This section determines, by PET-OMat-S calculations in UPET, the pressure for which the mean nearest-neighbour distance of NbW (Cmmm) is 2.797 Å, within 0.002 Å. Calculations can be carried out only at the following settings: 0, 3, 6, 9 and 12 GPa.

Starting at 0 GPa, the calculation gives 2.802 Å.
At this stage the result was too high. It is known that pressure usually brings the atoms closer together. Accordingly, the search moved to 6 GPa, where the calculated value was 2.779 Å.
The target lies between the results at 0 GPa and 6 GPa, so the next run is made at 3 GPa, between them. It gives 2.790 Å.
Between the adjacent settings 0 GPa and 3 GPa the calculated value passes the target of 2.797 Å, but neither result is within the tolerance. Interpolating linearly gives an estimated setting of about 1.2 GPa. The closest result obtained is that for 0 GPa, 2.802 Å.

In order of execution, the runs were as follows.

| pressure (GPa) | mean nearest-neighbour distance (Å) |
|---|---|
| 0 | 2.802 |
| 6 | 2.779 |
| 3 | 2.790 |